Among 8 crystals that contain zirconium, we want one whose shear modulus comes to 137 GPa, within 4 GPa. Calculations run one candidate at a time with PET-OMat-S in UPET.

For each candidate, the formation energy from earlier calculations is as follows.

| candidate | formation energy (eV/atom) |
|---|---|
| ZrBe12 (I4/mmm) | -0.1860 |
| Zr5C2N3 (R-3m) | -1.4977 |
| Ba2Mg3Zr2Co2 (P2/m) | 0.1050 |
| ZrTi2CoSi4 (Pm) | -0.5725 |
| Zr3Hf2Ga (P-6m2) | -0.1089 |
| ZrHf2WN4 (P-3m1) | -1.0937 |
| ZrHf2CN2 (P-3m1) | -1.5827 |
| ZrInFeAu (P4mm) | -0.2090 |

Past results for crystals that contain zirconium point the way: a higher formation energy has mostly come with a lower shear modulus, and the choice follows from that.

First up is ZrInFeAu, with a shear modulus of 33 GPa. That is too low, so a crystal with a lower formation energy is next: ZrHf2CN2, whose formation energy is -1.5827 eV/atom. It gives 150 GPa. From a straight line through the last two results, the target lies at a formation energy of about -1.4301 eV/atom. The best match left is Zr5C2N3, with -1.4977 eV/atom, and it gives 145 GPa. The value lies above the target, and ZrHf2WN4, whose formation energy of -1.0937 eV/atom is higher, is tried next. The result is 125 GPa. The search stops here without a match. Going by the results so far and the rule that guided the search, the crystal we are after should have a formation energy between -1.4977 eV/atom and -1.0937 eV/atom, but none of the candidates not yet tried falls in that range. The closest result came from Zr5C2N3, at 145 GPa. This took four runs in total.